Calculations with PET-MAD-S 1.6, run in UPET, are used to find the biaxial strain in the (100) plane at which TiMoN2 (C2/m) has a density of 7.12 g/cm³ to within 0.01 g/cm³. The choice of setting is confined to -0.8, 0, +0.8 and +1.6 %.

A first run at −0.8 % yields 7.26 g/cm³. So far the value is too high. It is known that stretching a crystal usually lowers its density. Accordingly, +0.8 % is tried next and gives 7.12 g/cm³. The result is close enough to the target, and no further runs are needed.